**Matching a wanted density within crystals of three elements**

Among 15 crystals of three elements, one with a density of 10.02 g/cm³ (tolerance 0.30 g/cm³) is sought. Each candidate is calculated separately, PBEsol in GPAW 26.7.0.

Each candidate's mean atomic mass is known in advance, as follows:

| candidate | mean atomic mass (u) |
|---|---|
| CrSnO3 (R3c) | 44 |
| MgNiBi (half-Heusler) | 97 |
| Ti3MoSi8 (C222) | 39 |
| NiAg2Sn (F-43m) | 98 |
| Zn3Pt3Sn2 (R3m) | 127 |
| Ti3MoN4 (P-6m2) | 37 |
| LiBiCl6 (R-3) | 54 |
| Y3CF5 (P-62m) | 42 |
| TiTaAl6 (Cmmm) | 49 |
| Hf3Co2Ge3 (Cmcm) | 109 |
| HfSi3O8 (Fmm2) | 33 |
| Ca2AuN (Heusler) | 73 |
| AlNiRu (P3m1) | 62 |
| RbNiF3 (cubic perovskite) | 40 |
| AlBAs2 (R3m) | 47 |

In earlier results for crystals of three elements, mean atomic mass and density mostly rise together: a higher mean atomic mass goes with a higher density. The next candidate is chosen on that basis.

The first candidate is TiTaAl6. Its density comes out as 5.19 g/cm³.

Too low. NiAg2Sn, whose mean atomic mass is 98 u, is higher in mean atomic mass and gives 10.12 g/cm³.

That is within the tolerance around the target of 10.02 g/cm³, so this crystal is the answer. The search took two runs.